The aim was to find the biaxial strain in the (0001) plane that brings the mean nearest-neighbour distance of HfSe2 (R-3m) to 2.6756 Å, within 0.0020 Å. I calculated it with r2SCAN+D3(BJ) in VASP. My runs can be set up at -3, -1.5, 0, +1.5 and +3 % and nowhere else.

I started at 0 %, which gives 2.6627 Å.

The current value is too low. From physics, stretching a crystal usually moves its atoms apart. The next setting is therefore +1.5 %, and there the value is 2.6749 Å. The result meets the target of 2.6756 Å within the tolerance, so the search ends after two runs.